The task was to find the strain along [111] under uniaxial stress that brought the mean nearest-neighbour distance of Si4Ge3C (P-43m) to 2.172 Å, within 0.001 Å. Each run was a PBE calculation done in CP2K 2026.2. We could only run calculations at 0, +1, +2 and +3 %, so we limited the search to these settings.

Our first run was at 0 %. It gave 2.168 Å. We were too low at this stage. Since stretching a crystal usually moves its atoms apart, we moved to +1 %, on the side that should correct this. That run gave 2.171 Å. Since this was close enough to the target of 2.172 Å, no further runs were needed.